### Selecting from crystals of four elements by minimum direct gap

The task is to find, among 13 crystals of four elements, one whose minimum direct gap equals 3.414 eV within 0.100 eV. Calculations with HSE06 in VASP are done one candidate at a time. The crystal structures had been relaxed beforehand with PBEsol. For every candidate, the mean atomic mass is already known. The table lists it.

```
candidate,mean atomic mass (u)
Ba2HfTiO6 (Fm-3m),59.70
RbScTiO4 (I4mm),34.61
CsRbHfI6 (F-43m),128.70
BaCaTi2O6 (Amm2),36.91
Ba2SrZr3O9 (Pmm2),52.00
Cd3PbSeS3 (P3m1),89.95
ScZnAlO4 (R3m),28.76
Cd2SeSO8 (Amm2),38.65
Zn5TeSeS3 (Imm2),62.97
Ba2SrTi3O9 (Pm),43.32
GeSnTeS (R3m),87.75
ZrSi2GeO8 (Cmm2),29.00
Sc2BiBrO4 (P4/mmm),55.35
```

The choice is guided by a trend. For crystals of four elements, those with a higher mean atomic mass mostly show a smaller minimum direct gap.

The first candidate is Cd2SeSO8. Its minimum direct gap comes out as 4.516 eV. The value is too high. A higher mean atomic mass is called for, so Ba2HfTiO6 comes next (59.70 u). The result is 3.957 eV. On a linear estimate, the target corresponds to a mean atomic mass of about 80.15 u. The nearest remaining candidate is GeSnTeS, with a mean atomic mass of 87.75 u. It yields 0.387 eV. The last two results define a straight line. It reaches the target at a mean atomic mass of about 63.97 u. Among those left, Zn5TeSeS3 is closest, at 62.97 u, and gives 2.258 eV. This search closes without a result after four runs. Its guiding rule and the values found so far point to a mean atomic mass above 59.70 u and below 62.97 u. No candidate left untried lies in that window. The best approach was 3.957 eV, for Ba2HfTiO6.